At which biaxial strain in the (0001) plane does the maximum zone-centre phonon frequency without LO shift of TaVN2 (P-6m2) come to 651.5 cm⁻¹, within 2.0 cm⁻¹? r2SCAN calculations in VASP 6.6.1 were used to find out. Runs were restricted to -2, -1, 0, +1 and +2 %.

Run one was done at +1 % and gave 640.6 cm⁻¹. The first value was below the target. A probe at 0 % was made next and yielded 652.8 cm⁻¹. The tolerance was met, and the search ended here. For reference, interpolating between the runs gave about +0.11 % for exactly 651.5 cm⁻¹.